Which of 8 crystals of space group Cmcm has a volume per atom of 13.506 Å³, within 0.600 Å³? To find out, I calculated the volume per atom for one candidate at a time. I used PBE+D3(BJ) in VASP 6.6.1.

The mean atomic mass does not need to be calculated. The table lists it for every candidate.

\begin{tabular}{lr}
\hline
candidate & mean atomic mass (u) \\
\hline
PbS & 120 \\
Cu & 64 \\
Ga & 70 \\
Rb & 85 \\
GeS & 52 \\
SnS & 75 \\
TiB & 29 \\
SrSi & 58 \\
\hline
\end{tabular}

Earlier results for crystals of space group Cmcm show a trend. Those with a higher mean atomic mass mostly have a larger volume per atom. We use this to guide the choice.

1. The first candidate is Rb. Its volume per atom comes out as 83.855 Å³.
2. This result is too high. So the next candidate should have a lower mean atomic mass. I chose GeS, with a mean atomic mass of 52 u. It gives 20.648 Å³.
3. The last result is above the target. So I looked for a lower mean atomic mass. TiB has a mean atomic mass of 29 u and gives 10.273 Å³.

After three runs, no matching crystal was found. The search rule and the earlier results set the expected mean atomic mass between 29 u and 52 u. However, no untried candidate has a mean atomic mass in this interval. The nearest result belongs to TiB, with a value of 10.273 Å³.